Control of the mean nearest-neighbour distance of Ca2CuSbO4 (P4/mmm) by pressure

This search seeks the pressure at which the mean nearest-neighbour distance of Ca2CuSbO4 (P4/mmm) equals 2.1282 Å within 0.0030 Å, computed with MACE-MPA-0 in MACE. The accessible settings are restricted to 0, 5, 10, 15 and 20 GPa.

We begin at 0 GPa and obtain 2.1942 Å. The current value is too high, and pressure usually brings the atoms closer together. The search therefore moves to 5 GPa, with 2.1705 Å. From a straight line through the last two points, the target lies near 13.9 GPa. The run at 15 GPa, closest to it, yields 2.1341 Å. Continuing beyond the last setting to 20 GPa gives 2.1189 Å. No available setting reaches the target of 2.1282 Å within tolerance. The results for the neighbours 15 GPa and 20 GPa lie on either side, with 15 GPa closest at 2.1341 Å. A straight line between them meets the target at about 16.9 GPa.

The table below lists every run in chronological order.

| pressure (GPa) | mean nearest-neighbour distance (Å) |
|---|---|
| 0 | 2.1942 |
| 5 | 2.1705 |
| 15 | 2.1341 |
| 20 | 2.1189 |